## A search of crystals with the zinc-blende structure for a chosen elastic constant C12

The question is which of 12 crystals with the zinc-blende structure has an elastic constant C12 of 31 GPa, within 3 GPa. The elastic constant C12 is calculated with PW91 in SIESTA 5.4.2, one candidate at a time.

The table below lists the mean nearest-neighbour distance for each candidate, taken from earlier calculations.

```
candidate  mean nearest-neighbour distance (Å)
InN                                       2.20
MgO                                       2.01
HgTe                                      2.87
InP                                       2.59
SiGe                                      2.44
CdTe                                      2.87
InAs                                      2.69
GeSn                                      2.71
CdS                                       2.55
MgTe                                      2.83
CdSe                                      2.67
ZnO                                       2.00
```

Earlier results for crystals with the zinc-blende structure point to a tendency for the elastic constant C12 to be lower when the mean nearest-neighbour distance is larger, and the search makes use of this. Starting with InAs, the calculation gives 38 GPa. Since the result lies above the target, the next candidate should have a larger mean nearest-neighbour distance. The crystal MgTe, with 2.83 Å, gives 30 GPa. With this the result falls inside the tolerance, which identifies the crystal that was looked for.